We wish to determine the biaxial strain in the (001) plane for which WMo3S8 (Pmm2) has a band gap of 0.893 eV, allowing a tolerance of 0.006 eV. Each trial is a calculation with PBE+D3(BJ), carried out in VASP 6.6.1. The search is restricted to the settings at which runs can be performed, namely 0, +0.8, +1.6 and +2.4 %.

We begin at 0 %, which yields 0.775 eV. The first run was placed at one end of the range of settings, and its result came out too low. Only settings on one side are left to try, so the search moves to +1.6 %, which gives 0.858 eV. From a linear estimate based on the last two runs, the target should be reached at about +2.27 %. The run at +2.4 %, the nearest possible setting, gives 0.895 eV. The result therefore meets the target within the tolerance. In total, three runs were needed.